This section locates, by PBE calculations in ABINIT, the biaxial strain in the (001) plane for which the volume per atom of Al2O3 (C2/m) equals 9.636 Å³ within 0.010 Å³. Calculations are available only at 0, +0.5, +1 and +1.5 %.

We begin at +0.5 %, which gives 9.713 Å³.
It is known that stretching a crystal usually gives it more volume. As the result was too high, the search moved to 0 % and obtained 9.640 Å³.
This value falls within the tolerance, and no further runs are needed.